Among 12 crystals that contain aluminium, the aim was a minimum direct gap of 5.5 eV to within 0.4 eV. Each candidate was calculated in turn with B3LYP in VASP. All structures had first been relaxed with PBE. The mean atomic mass was already known for each candidate and is listed below.

```
candidate           mean atomic mass (u)
SrZrAl2O6 (R32)                    32.88
AlIn5As6 (P3m1)                    87.55
ScAlO3 (R3c)                       23.99
AlGaIn2As4 (P-42m)                 78.25
NbAlO4 (P-4m2)                     30.65
LiMgAlF6 (P-31c)                   19.14
Sc3AlIn2N6 (P3m1)                  39.63
ScAl2N3 (Cmc2_1)                   23.49
Al5As2P3 (I-4m2)                   37.77
Al2GaN3 (Cm)                       27.62
La2YAlO6 (Pm)                      48.97
CaLiAlF6 (P-31c)                   20.89
```

In earlier results for crystals that contain aluminium, the minimum direct gap was mostly smaller when the mean atomic mass was higher. The candidates were chosen with this in mind.

The minimum direct gap of CaLiAlF6, the first candidate, was 10.2 eV. To bring the value down, we picked La2YAlO6, with a higher mean atomic mass of 48.97 u, and obtained 5.2 eV. This was the crystal being looked for, and the search ended there.